**The electron affinity of films that contain oxygen and a search for a target value**

Here the question is which of 14 films that contain oxygen has an electron affinity of 5.95 eV, within 0.10 eV. To answer it, I calculate the electron affinity with PBE in VASP, one crystal at a time. The crystal structures used here had already been relaxed with r2SCAN.

From earlier calculations I already know the band gap of each candidate:

| candidate | crystal structure | film | band gap (eV) |
|---|---|---|---|
| Sc2O3(0001) | P-3m1 | 5.6 Å | 3.919 |
| LuVO4(001) | I4_1/a | 8.2 Å | 2.569 |
| NbVO5(010) | Cm | 9.2 Å | 1.690 |
| MgZnO2(11-20) | R-3m | 7.5 Å | 0.746 |
| Sc2TaNbO8(001) | Immm | 10.3 Å | 2.025 |
| Mg4ZnO5(100) | C2/m | 17.2 Å | 0.259 |
| GeO2(101) | rutile | 12.1 Å | 1.871 |
| ScAlO3(11-20) | R3c | 10.1 Å | 3.881 |
| HfO2(001) | Pbca | 10.1 Å | 3.732 |
| SnPbO3(110) | Cmcm | 12.4 Å | 1.773 |
| TiO2(110) | P4_2/mnm | 9.7 Å | 1.420 |
| Y2Si2O7(010) | P2_1/c | 10.8 Å | 4.185 |
| ZrO2(100) | P4_2/nmc | 5.4 Å | 2.574 |
| MgSb2O6(100) | P4_2/mnm | 4.7 Å | 1.896 |

Within films that contain oxygen, the earlier data show that a larger band gap usually means a smaller electron affinity. This guides which crystal I look at next. The first candidate is LuVO4(001). Its electron affinity comes out as 4.82 eV. Since the value is too low, I choose a crystal with a smaller band gap, namely TiO2(110) at 1.420 eV. Its result is 5.91 eV. With this crystal I have found the one with 5.95 eV, after two runs in all.